Mean nearest-neighbour distance of Si2GeO6 (C222) as a function of biaxial strain in the (010) plane

The target is a mean nearest-neighbour distance of 1.643 Å for Si2GeO6 (C222), within 0.001 Å. The setting to vary is the biaxial strain in the (010) plane. Each run uses PBEsol in GPAW. We can run the calculation at -1.6, -0.8, 0, +0.8 and +1.6 % only.

The first run is at 0 %. It gives 1.640 Å. The value so far is too low. We know that stretching a crystal usually moves its atoms apart. So the next setting is +0.8 %. It gives 1.643 Å. This is within the tolerance. The search ends.